### Matching a required linear thermal expansion coefficient at 300 K among crystals of space group I4mm

The task is to find, among 12 crystals of space group I4mm, one with a linear thermal expansion coefficient at 300 K of 13.11 ×10⁻⁶/K within 0.90 ×10⁻⁶/K. Candidates are calculated one by one with PET-OMAD-S in UPET 0.3.1.

Each candidate's bulk modulus, as found in earlier calculations, appears in the table below.

| candidate | bulk modulus (GPa) |
|---|---|
| WSiGe | 199.8 |
| Sr4H4BrCl3 | 40.5 |
| KNa3Mg4Sb4 | 25.5 |
| TiTaNbC3 | 276.0 |
| MoSiGe | 185.8 |
| K4Li4Te3S | 19.3 |
| HfTaNbC3 | 269.4 |
| TiAlCu | 119.2 |
| K4Li4SeS3 | 28.0 |
| K4Mg4Sb3P | 22.5 |
| CaIrSi3 | 108.8 |
| Ti2NbCN2 | 268.0 |

For crystals of space group I4mm, earlier results link a higher bulk modulus to a smaller linear thermal expansion coefficient at 300 K in most cases. The choice of the next candidate follows this trend.

The first candidate is WSiGe, with a linear thermal expansion coefficient at 300 K of 7.83 ×10⁻⁶/K.

To raise the result, a crystal with a lower bulk modulus is taken: TiAlCu (119.2 GPa). Its result is 12.90 ×10⁻⁶/K.

The result lies within the tolerance, so this crystal is the one sought. The search took two runs.